Minimum direct gap of AlIn2N3 (P3m1) as a function of strain along [0001] under uniaxial stress

The aim is to establish the strain along [0001] under uniaxial stress for which the minimum direct gap of AlIn2N3 (P3m1) lies within 0.008 eV of 0.839 eV. To this end, runs at several settings were made with LAK in VASP. It should be understood that results can be obtained solely at 0, +0.5, +1 and +1.5 %.

The initial run is made at 0 %. It gives 0.938 eV. A value that is too high at the extreme setting used first confines the search to one side. Accordingly, the next run is made at +1 % and gives 0.856 eV.

Proceeding further in the same direction, the next run is made at +1.5 %. It gives 0.816 eV. Although the target of 0.839 eV is enclosed by the results for +1 % and +1.5 %, two neighbouring settings, both miss the tolerance. The best available setting is therefore +1 %, with 0.856 eV. By linear interpolation, the target would be reached at about +1.21 %.